The question is which of 11 crystals that contain zinc has a band gap of 2.28 eV, within 0.07 eV. The band gap is calculated for one candidate at a time with GLLB-SC in GPAW 26.7.0. All calculations used structures that had previously been relaxed with PBE. The following table lists the candidates with their previously known mean atomic mass.

```
candidate,mean atomic mass (u)
ZnS2 (Pa-3),43.17
Zn3Be2Te3Se2 (R3m),75.49
Zn2SeS (P-4m2),60.45
MgZn5O6 (P3m1),37.27
ZnCd2HgTe4 (I-4),125.15
Zn5Hg3S8 (P3m1),74.07
Zn2Cd2TeSe3 (Pmm2),90.01
ZnO (P4_2/mnm),40.69
SrZn2N2 (P-3m1),49.28
MgZn2O3 (Imm2),33.84
Zn2SeS (P6_3mc),60.45
```

Among crystals that contain zinc, earlier results indicate that a higher mean atomic mass mostly goes with a smaller band gap. The search uses this as a guide.

The first calculation concerns MgZn2O3. Its band gap comes out at 3.43 eV. The result lies above the target. Moving to a higher mean atomic mass, the next candidate is Zn5Hg3S8 (74.07 u), which gives 1.33 eV. As the value is too low, a candidate with a lower mean atomic mass is selected, namely ZnO, with 40.69 u. Its result is 2.29 eV. The calculation for ZnO gives 2.29 eV, which meets the target of 2.28 eV. In total, three runs were required.